Picking one of the crystals with the rock-salt structure by its volume per atom

Among 14 crystals with the rock-salt structure, which one has a volume per atom close to 9.74 Å³? We accept anything within 1.00 Å³. Each run is a PBE+SOC calculation in the unnamed code.

For each candidate, the mean atomic mass is already known. Here it is:

| candidate | mean atomic mass (u) |
|---|---|
| NbC | 52 |
| ScN | 29 |
| TiC | 30 |
| TlCl | 120 |
| TaC | 96 |
| YbS | 103 |
| TlI | 166 |
| NbN | 53 |
| HfN | 96 |
| HfC | 95 |
| YbSe | 126 |
| MoN | 55 |
| YbO | 95 |
| TlBr | 142 |

Among crystals with the rock-salt structure, earlier results link the two properties. A higher mean atomic mass mostly comes with a larger volume per atom. That guides the next choice.

1. First up is YbSe, which gives 24.70 Å³.
2. The result is too high, so the next mean atomic mass should be lower. MoN has 55 u. It gives 10.19 Å³.

This is close enough to 9.74 Å³. So this crystal is the one we wanted.